The search concerned 10 crystals of space group R3m. A minimum direct gap of 0.627 eV, with a tolerance of 0.070 eV, was to be found, and the candidates were calculated one at a time at the r2SCAN+D3(BJ) level with VASP 6.6.1.

The candidates are listed below together with their mean nearest-neighbour distance, taken from earlier calculations.

| candidate | mean nearest-neighbour distance (Å) |
|---|---|
| Bi4Te3O3 | 2.688 |
| HgPbSe2 | 2.707 |
| Bi4Te3S3 | 2.955 |
| BiSb3Te3Se3 | 2.958 |
| Bi4Te3Se3 | 3.012 |
| AlGaIn2P4 | 2.412 |
| GaS | 2.326 |
| InTe | 2.814 |
| SeCO | 1.345 |
| Bi2Sb2Te5Se | 3.022 |

Among crystals of space group R3m, a larger mean nearest-neighbour distance has mostly been found together with a smaller minimum direct gap in earlier results. The choice of the next candidate is guided by this.

The calculations began with Bi4Te3Se3, whose minimum direct gap came out as 0.457 eV. Since the last result was too low, a candidate with a smaller mean nearest-neighbour distance was taken. For Bi4Te3S3 (2.955 Å), 0.550 eV was obtained. The value falls short of the target. Accordingly, InTe, whose mean nearest-neighbour distance is smaller at 2.814 Å, was calculated next and yielded 0.739 eV. The search was ended without a match. From the results obtained so far and the rule by which the search was guided, the mean nearest-neighbour distance of the wanted crystal is expected to lie between 2.814 Å and 2.955 Å, but none of the untried candidates falls in that interval. The closest result was obtained for Bi4Te3S3, with 0.550 eV.